Which of 14 crystals that contain zirconium gives a transverse speed of sound of 3.939 km/s? We accept results within 0.100 km/s. Calculations use PBEsol in the unnamed plane-wave code, one candidate at a time.

Earlier calculations cover the volume per atom of each candidate. The values are collected in this table.

```
candidate,volume per atom (Å³)
Ba3ZrSn2O9 (P4/mmm),14.213
Zr3C2N (I4/mmm),12.425
ZrNbC2 (P4/nmm),11.823
ZrHfTi2N2 (Cmmm),13.700
Zr2TaC2N (P3m1),11.854
Ba2ZrTiO6 (P4/mmm),13.541
ZrTiSnPbO6 (R3m),13.317
ZrTaMoSi6 (P2),14.515
Ba3ZrSn2O9 (P-3m1),14.189
Cs4ZrGeCl12 (R-3m),30.252
Zr3C (R-3c),18.403
Zr2Ti2CuAg (P4mm),17.657
Sr3Zr2RuO9 (P-3m1),13.274
Zr3MoSi2 (Fmm2),17.412
```

In earlier results for crystals that contain zirconium, candidates whose volume per atom is larger mostly have a transverse speed of sound that is lower. We rely on this when choosing. We start with ZrNbC2. The result is 5.191 km/s. Too high. We move to a larger volume per atom and try Zr3MoSi2 (17.412 Å³). The result is 3.895 km/s. This crystal matches the target within the tolerance. The search is done.